For ZrTiInN (P-6m2), the biaxial strain in the (0001) plane is adjusted until the mean nearest-neighbour distance comes to 2.3905 Å, within 0.0009 Å. The mean nearest-neighbour distance is calculated with PBE in the unnamed plane-wave code. Runs are available only at -2.25, -1.5, -0.75 and 0 %.

The first run, at -2.25 %, gives 2.3770 Å. So far the result is too low. Because stretching a crystal usually moves its atoms apart, the search moved to -1.5 %. That run gave 2.3854 Å.

The last two runs, joined by a straight line, point to about -1.04 %. The next run is at -0.75 %, the nearest setting. It gives 2.3908 Å. The search finished after three runs. The last result is within the tolerance.

The following table gives every run from the text above. The rows follow the order of the runs.

| strain (%) | mean nearest-neighbour distance (Å) |
|---|---|
| -2.25 | 2.3770 |
| -1.5 | 2.3854 |
| -0.75 | 2.3908 |